Searching among crystals that contain indium for a target minimum direct gap

Here the question was which of 12 crystals that contain indium reaches a minimum direct gap of 1.810 eV, to within 0.060 eV. The candidates were done one after another with SCAN in VASP. Before these calculations, the structures were relaxed with r2SCAN, which is a different method from the one used for the values here. The table below gives the mean atomic mass of each candidate, which was known in advance.

| candidate | mean atomic mass (u) |
|---|---|
| In2O3 (R-3c) | 55.5 |
| AlIn5As3P3 (P3m1) | 76.6 |
| GaInAsP (R3m) | 72.6 |
| Sc4InN5 (R-3m) | 36.5 |
| Ga4In3As5P2 (R3m) | 75.7 |
| ScAl2InN4 (P2/m) | 33.7 |
| In2TeS (Ima2) | 97.3 |
| YAlIn2N4 (C2/m) | 50.2 |
| In2O3 (Ia-3) | 55.5 |
| AlIn7As8 (P-42m) | 89.4 |
| In2Se3 (Pnma) | 93.3 |
| AlGaIn2P4 (R3m) | 56.3 |

Earlier results for crystals that contain indium show that those with a higher mean atomic mass mostly have a smaller minimum direct gap. That gives a sensible way to choose which candidate to try. The search begins with AlGaIn2P4. Its minimum direct gap is 1.243 eV. The value is too low. Going to a lower mean atomic mass leads to Sc4InN5 at 36.5 u, which gives 1.794 eV. This crystal is the answer, since its result is within the tolerance of the target.